The search described below seeks the pressure at which CdH6C2 (P2_1/c) has a lattice parameter c of 7.1369 Å, within 0.0400 Å, with every run done with rVV10 in the unnamed code. Runs are available at 0, 0.5, 1 and 2 GPa and at no other settings, which means the setting in question can only be one of these.

A first calculation at 0 GPa yields 7.9094 Å. It is known that pressure usually shortens the lattice parameters. With the current value too high, this pointed the search toward 1 GPa, and the run there gave 7.3335 Å. The change went the right way but fell short, and a run further along, at 2 GPa, yields 7.1429 Å. The result is within the tolerance of the target, which concludes the search.